**Which biaxial strain in the (001) plane gives MgO (rock salt) the desired band gap**

The goal is a band gap of 4.736 eV for MgO (rock salt), within 0.030 eV. We vary the biaxial strain in the (001) plane and calculate with WC in ABINIT. Structural relaxation was done separately, with PBEsol. Calculations are available only at -2.4, -1.2, 0, +1.2 and +2.4 %.

The first run, at 0 %, gives 4.665 eV.

The value lies below the target. A second run, at +2.4 %, gives 4.312 eV and shows the direction.

The value moved away from the target. We go to the other side, to -1.2 %, and obtain 4.797 eV.

Results for -1.2 % and 0 % enclose the target of 4.736 eV. These settings are neighbours, and both miss the tolerance. The best result is 4.797 eV, for -1.2 %. Interpolating linearly gives an estimate of about -0.6 %.